Goal: find the pressure at which the volume per atom of BN (P6_3/mmc) reaches 7.40 Å³, within 0.08 Å³. Calculations with PBEsol in the unnamed code answer this. Runs are possible only at -1, 0, 0.7, 1.5, 3, 7.5 and 10 GPa.

The first run, at 0 GPa, gives 8.68 Å³. Pressure lowers the volume per atom. With the current value too high, that points to 0.7 GPa, which gives 8.51 Å³. The step helped but fell short. Continuing to 1.5 GPa gives 8.35 Å³.

Drawing a straight line through the last two results puts the target near 6.25 GPa. Next run at 7.5 GPa, the nearest available, gives 7.62 Å³. A linear estimate from the last two runs points to about 9.31 GPa. The closest available setting, 10 GPa, gives 7.43 Å³. Target reached within the tolerance after five runs, so no further runs are needed.